### Matching a target in-plane stress of LaAl2BiO6 (R32) through adjustment of the biaxial strain in the (0001) plane

For LaAl2BiO6 (R32), the biaxial strain in the (0001) plane is to be found at which the in-plane stress equals −2.93 GPa within 0.60 GPa. To this end, a series of calculations is performed in VASP with PBE. Runs were possible at -1.5, -0.75, +0.75 and +1.5 % only, and the discussion below is confined to these settings.

The search begins at −1.5 %, where the result is −6.55 GPa. At +0.75 %, the calculation gives 3.01 GPa. This setting was selected because the preceding value was too low and because more stretching needs more tensile stress.

Linear estimation from the two latest runs suggests a setting of about −0.65 %. The nearest available choice, −0.75 %, is calculated next and yields −3.18 GPa. The value of −3.18 GPa obtained at −0.75 % meets the target. The search thus concludes after three runs.